# A search among crystals that contain bismuth for a given formation energy

The question here is which of 13 crystals that contain bismuth has a formation energy of -2.4644 eV/atom, within 0.1000 eV/atom, where the formation energy is calculated with PBEsol in Quantum ESPRESSO one candidate at a time.

From previous calculations we already know the volume per atom of each candidate. These values are listed here.

<table>
<tr><th>candidate</th><th>structure</th><th>volume per atom (Å³)</th></tr>
<tr><td>Ge2BiSb3Te8</td><td>C222</td><td>31.2</td></tr>
<tr><td>Ca2BiI</td><td>P3m1</td><td>38.9</td></tr>
<tr><td>ScBiO3</td><td>R3c</td><td>13.4</td></tr>
<tr><td>KHf2BiO6</td><td>Fm-3m</td><td>13.6</td></tr>
<tr><td>YBi3Cl12</td><td>Im-3m</td><td>38.0</td></tr>
<tr><td>Na3CaBiSe4</td><td>P-43m</td><td>31.3</td></tr>
<tr><td>AlBiS3</td><td>R3c</td><td>20.9</td></tr>
<tr><td>CdPtRhBi</td><td>F-43m</td><td>18.1</td></tr>
<tr><td>YAlGaBiO6</td><td>R3</td><td>11.0</td></tr>
<tr><td>Ga2InBi2Sb</td><td>P3m1</td><td>32.7</td></tr>
<tr><td>AlBiSe3</td><td>R3c</td><td>24.5</td></tr>
<tr><td>BaNaSnBiO6</td><td>F-43m</td><td>14.3</td></tr>
<tr><td>BiHF2</td><td>P4/mmm</td><td>21.9</td></tr>
</table>

Since earlier results for crystals that contain bismuth show that those with a larger volume per atom mostly have a higher formation energy, we let the volume per atom guide which candidate comes next. The search begins with Ca2BiI, at -1.2129 eV/atom. Because the result is too high, we choose AlBiSe3 next, whose volume per atom of 24.5 Å³ is smaller. Its value is -0.5210 eV/atom. For AlBiSe3 the result went away from the target despite its volume per atom, a reminder that the rule of thumb is only rough. The search continues. Because the result is too high, we choose YAlGaBiO6 next, whose volume per atom of 11.0 Å³ is smaller. Its value is -2.4581 eV/atom. That matches the target of -2.4644 eV/atom closely enough, and this crystal is the one the search was after.